# A target work function among films that contain tellurium

The target is a work function of 3.91 eV, with a tolerance of 0.07 eV, among 14 films that contain tellurium. Each candidate is calculated in turn with LDA in VASP. Each candidate's mean nearest-neighbour distance comes from earlier calculations and is shown in the following table.

| candidate | crystal structure | film | mean nearest-neighbour distance (Å) |
|---|---|---|---|
| La2CeTe3(110) | – | 8 Å, La at the surface | 3.22 |
| CeTe(110) | – | 8 Å, Ce at the surface | 3.19 |
| GaInTe2(11-20) | R-3m | 6.3 Å | 2.78 |
| Sb4Te5Se(110) | C2/m | 10.7 Å | 2.88 |
| Bi2TeO2(100) | I4/mmm | 5.9 Å | 2.42 |
| LuCoTeSe(11-20) | P3m1 | 7.5 Å | 2.45 |
| SnPbTe2(11-20) | R-3m | 6.7 Å | 3.07 |
| Cr3Te(110) | Fm-3m | 8.3 Å | 2.26 |
| Rb2PdTe2(100) | Immm | 5.9 Å | 2.92 |
| MnTe(11-20) | NiAs type | 6.1 Å | 2.54 |
| SmTe(10-10) | NiAs type | 7.6 Å | 3.11 |
| PdPTe(010) | Cm | 3.6 Å | 2.31 |
| CeY2Te3(110) | – | 8 Å, Y at the surface | 3.17 |
| CeBi2Te3(110) | – | 8 Å, Bi at the surface | 3.19 |

The choice of candidates follows a pattern seen in earlier results for films that contain tellurium: a larger mean nearest-neighbour distance mostly comes with a smaller work function. The first candidate is Sb4Te5Se(110), and its work function comes out as 5.03 eV. That is too high, so a crystal with a larger mean nearest-neighbour distance comes next: La2CeTe3(110), with 3.22 Å. It gives 2.91 eV. Following a straight line through the previous two results, a mean nearest-neighbour distance of about 3.06 Å should hit the target. The candidate nearest to that is SnPbTe2(11-20) (3.07 Å), giving 4.47 eV. The last two results, joined by a straight line, point to a mean nearest-neighbour distance near 3.12 Å. Next is SmTe(10-10), whose mean nearest-neighbour distance of 3.11 Å is the closest remaining. The result is 3.94 eV. This crystal is the one that was looked for, found after four runs.